# On the strain along [0001] under uniaxial stress needed for a given transverse strain in MgZnO2 (P3m1)

For MgZnO2 (P3m1), the aim is a transverse strain of -0.691 %, within 0.070 %, and the strain along [0001] under uniaxial stress needed for it is sought through calculations with rigid-ion Morse in LAMMPS 22 Jul 2025. Runs could be performed at -2, -1, +1 and +2 % and at no other settings.

A first calculation at -1 % gives 0.320 %. The value so far was too high. Since a crystal that is stretched in one direction usually shrinks across it, the next run moved to +1 %, which gave -0.375 %. Drawing a straight line through the last two results puts the target near +1.9 %, so the next run is at +2 %, the closest setting available. It gives -0.708 %. The result falls within the tolerance, which concluded the search.